Target: a band gap of 2.202 eV for AgI (zinc blende), within 0.100 eV. The share of Ag replaced by Na is varied, and each run is calculated with r2SCAN in GPAW 26.7.0. The underlying structures come from a prior relaxation with PBE. Calculations are available only at 0, 25, 75 and 100 %.

We start at 100 % and obtain 4.372 eV. With the value of the first run too high at the extreme setting, the search can proceed in one direction only. It continues with 25 %, giving 2.270 eV. The result meets the target of 2.202 eV within tolerance, so the search stops here, after two runs.